Search among crystals of four elements for a target effective hole mass

Task: find which of 10 crystals of four elements had an effective hole mass of 1.21 mₑ, within 0.06 mₑ. The effective hole mass was calculated with r2SCAN in VASP, one candidate at a time.

Earlier calculations had given the band gap for every candidate. These values are listed below.

| candidate | band gap (eV) |
|---|---|
| Li8GeSnO8 (Amm2) | 3.938 |
| MgZnCd2O4 (Amm2) | 0.961 |
| Ti4PdPt3Sn4 (P-43m) | 0.843 |
| Li2ScAsS4 (C2/m) | 1.805 |
| Al5GaSb2P4 (Cm) | 0.921 |
| LaAl4Bi3O12 (Im-3m) | 2.944 |
| Bi4Se4IBr3 (Pm) | 1.752 |
| Hf2TiSnO8 (I-42m) | 2.734 |
| Sc2Al3InN6 (Amm2) | 2.027 |
| LuYSi2O7 (C2) | 5.358 |

Among crystals of four elements, a larger band gap had mostly gone with a larger effective hole mass in earlier results. The search was steered by this.

A first calculation on Ti4PdPt3Sn4 gave an effective hole mass of 0.73 mₑ. Too low, so a crystal with a larger band gap was taken next: Bi4Se4IBr3 (band gap 1.752 eV). It gave 1.20 mₑ. That matched the target of 1.21 mₑ within the tolerance, and the search among crystals stopped here.